**Setting the volume per atom of Mg3CdO4 (Pm-3m) through control of biaxial strain in the (110) plane**

At which biaxial strain in the (110) plane the volume per atom of Mg3CdO4 (Pm-3m) reaches 10.76 Å³, within 0.02 Å³, is determined below by a series of PET-OMAD-S calculations in UPET 0.3.1. The available runs are restricted to the settings -1, 0, +1 and +2 %.

The initial run is made at 0 % and gives 10.62 Å³. It is known that stretching a crystal usually gives it more volume. With the present value too low, the appropriate next setting is +2 %, and it gives 10.92 Å³. Drawing a straight line through the two most recent results gives about +0.9 % for the target. The run at +1 %, the nearest available setting, gives 10.77 Å³. This meets the target within the tolerance, and the search is concluded.